Target: a density of 7.14 g/cm³ for TiNb3C2N2 (P3m1), within 0.01 g/cm³. Setting: biaxial strain in the (0001) plane. Method: PBE in VASP 6.6.1. Calculations are available only at -0.5, 0, +0.5 and +1 %.

The first run, at 0 %, gives 7.12 g/cm³. Because stretching a crystal usually lowers its density, a result that is too low points to -0.5 %. That setting gives 7.18 g/cm³. Results for -0.5 % and 0 % enclose the target of 7.14 g/cm³. These settings are neighbours, and both miss the tolerance. The best result is 7.12 g/cm³, for 0 %. Interpolating linearly gives an estimate of about -0.17 %.